The task is to find, among 14 films that contain titanium, one with a density of states near the Fermi level of 0.69 states/eV per atom (within 0.04 states/eV per atom). Candidates are calculated one by one using r2SCAN in the unnamed plane-wave code. We have the mean nearest-neighbour distance for all candidates from earlier calculations. They are listed here.

```
candidate        crystal structure                     film  mean nearest-neighbour distance (Å)
ZrTiSi2Ge2(100)                 C2                    8.7 Å                                2.567
TiNbC(11-20)                  P3m1                    4.6 Å                                2.044
TiW(001)                    P2_1/m                   15.4 Å                                2.648
TiWPC(11-20)                   R3m                    9.4 Å                                2.165
TiTaSi3Ge(110)                   –   8 Å, Ge at the surface                                2.507
Ti2AlGa(110)                  Pmmm                    4.6 Å                                2.751
Ti2SeS(11-20)                P-6m2                    6.6 Å                                2.393
Ti3Sn(10-10)              P6_3/mmc                   15.2 Å                                2.868
Ti5Sn2Sb8(101)                   –  11 Å, Sn at the surface                                2.788
Ti3Au(111)              Cu3Au type                    7.0 Å                                2.833
Ti5AlSb2(101)               I4/mcm                    6.9 Å                                2.720
TiB2(10-11)                 P6/mmm                    8.1 Å                                1.917
TiTaC2(110)                 P4/mmm                   11.0 Å                                2.126
TiTaNb2Ru4(010)                  –  12 Å, Ti at the surface                                2.623
```

The choice is guided by earlier results for films that contain titanium. There, crystals with a larger mean nearest-neighbour distance mostly had a higher density of states near the Fermi level.

The first candidate is Ti3Au(111). Its density of states near the Fermi level comes out at 1.31 states/eV per atom. That is too high, so next is a crystal with a smaller mean nearest-neighbour distance. This is Ti2SeS(11-20), at 2.393 Å, and it gives 0.65 states/eV per atom. That matches 0.69 states/eV per atom within the tolerance, so this is our crystal.